The aim is to find the strain along [100] under uniaxial stress at which the minimum direct gap of BaZnSO (Cmcm) reaches 3.118 eV, to within 0.006 eV. This is determined from calculations with r2SCAN+D3(BJ)-ATM in the unnamed code. Results can only be obtained for -3, -2, -1 and 0 %.

Starting at 0 %, the result is 3.022 eV.

With the first result too low at an end of the range, only one side of the settings was left to try. Setting -2 % came next and yielded 3.118 eV. As this is within the tolerance around the target, the search ends.